I want to find the biaxial strain in the (110) plane at which Ba2ZrTiO6 (Fm-3m) has a strain normal to the plane of 0.638 %, within 0.100 %. For this, I run rigid-ion Morse calculations in LAMMPS. The protocol allows runs at -1.6, -0.8, +0.8 and +1.6 % and at no other settings.

My first calculation is at +0.8 %, with a result of -0.556 %. The result so far is too low. Since a crystal that is stretched in a plane usually gets thinner across it, I move to -1.6 %, which gives 1.182 %. A straight line through the last two runs reaches the target at about -0.85 %. The nearest available setting is -0.8 %, which gives 0.579 %. This is close enough to 0.638 %, so no further run is needed.